# Locating the share of Y replaced by Sc at which Y2Si3N4O3 (P-42_1m) attains a given mean nearest-neighbour distance

At which share of Y replaced by Sc does the mean nearest-neighbour distance of Y2Si3N4O3 (P-42_1m) come to 1.776 Å, within 0.002 Å? This was determined from PBEsol calculations performed in VASP 6.6.1. Runs are available at 0, 25, 50, 75 and 100 % and at no other settings.

We began at 25 %, which yielded 1.783 Å. The value is too high, and one point alone does not indicate the direction of the trend. A second run at 0 % gave 1.796 Å.

From a linear estimate through the last two runs, the target should be reached at roughly 38 %. At 50 %, the closest accessible setting, the value was 1.775 Å. With this value inside the tolerance, the search was concluded.